A search among crystals of three elements for a given effective electron mass

The question here is which of 11 crystals of three elements has an effective electron mass of 0.817 mₑ, within 0.020 mₑ, where the effective electron mass is calculated with r2SCAN+D3(BJ) in GPAW one candidate at a time. Structure relaxation was done separately with PBE+D3(BJ) before the calculations shown here. Earlier calculations already give the band gap of each candidate, as listed in the table below.

| candidate | structure | band gap (eV) |
|---|---|---|
| Sn3SeS5 | P3m1 | 1.081 |
| Al2PN | P-6m2 | 0.758 |
| Cs3HI2 | P4/mmm | 3.359 |
| LiBiI4 | C2/m | 2.304 |
| CaCdCl4 | C2/m | 4.399 |
| MgB2Cl8 | P-3m1 | 4.079 |
| Sn2Se3S | P-3m1 | 0.806 |
| Be4I5Br3 | P1 | 4.701 |
| K3HI2 | P4/mmm | 3.996 |
| MgPbO2 | P4mm | 1.901 |
| HgPbTe2 | R3m | 0.420 |

Among crystals of three elements, a larger band gap has mostly gone together with a larger effective electron mass in earlier results. We use this to choose the next candidate.

The first candidate is MgB2Cl8, and its effective electron mass comes out as 0.675 mₑ.

Below target. A candidate with a larger band gap is taken: Be4I5Br3, band gap = 4.701 eV, giving 0.822 mₑ.

For Be4I5Br3 we obtain 0.822 mₑ, close enough to 0.817 mₑ, and the search stops after two runs.